Finding a target volume per atom for AlNi (CsCl type) by varying the pressure

Our question is simple to state: what pressure brings the volume per atom of AlNi (CsCl type) to 11.557 Å³, to within 0.010 Å³? Calculations with r2SCAN+rVV10 in VASP 6.6.1 will tell us. Runs are available at 0, 1.5, 3 and 4.5 GPa and at no other settings.

Starting at 0 GPa, the calculation returns 11.647 Å³. The result is too high, and pressure lowers the volume per atom. Following that, we choose 3 GPa for the next run and obtain 11.460 Å³. A linear estimate from the last two runs points to about 1.4 GPa. The nearest setting available is 1.5 GPa, and there the result is 11.552 Å³. That is within the tolerance, and no further runs are needed.